Matching a target band gap among crystals of space group Pmn2_1

To identify which of 11 crystals of space group Pmn2_1 has a band gap of 0.688 eV within 0.100 eV, we calculate the candidates one at a time with LDA in GPAW 26.7.0 with local orbitals. A relaxation with PBE+D3(BJ) provides the crystal structures used here. Each candidate's mean atomic mass, known in advance, appears in the table below.

\begin{tabular}{lr}
\hline
candidate & mean atomic mass (u) \\
\hline
CuSbS2 & 62.36 \\
W2Se3S & 106.11 \\
CuSbBr2F2 & 63.85 \\
CuSbTe2 & 110.13 \\
ReMoSeS3 & 76.22 \\
NbAsO4 & 38.64 \\
LiSbBr2F2 & 54.42 \\
CuSbSe2 & 85.81 \\
AgSbBr2F2 & 71.24 \\
WMoTe4 & 131.70 \\
W2TeS3 & 98.58 \\
\hline
\end{tabular}

We rely on earlier results for crystals of space group Pmn2_1, in which a higher mean atomic mass mostly accompanies a smaller band gap, to select among the candidates.

A first calculation for CuSbSe2 gives 0.000 eV.

Since the result is too low, the next candidate has a lower mean atomic mass. For CuSbBr2F2 (63.85 u), we obtain 0.708 eV.

This crystal therefore matches the target of 0.688 eV, and the search stops after two runs.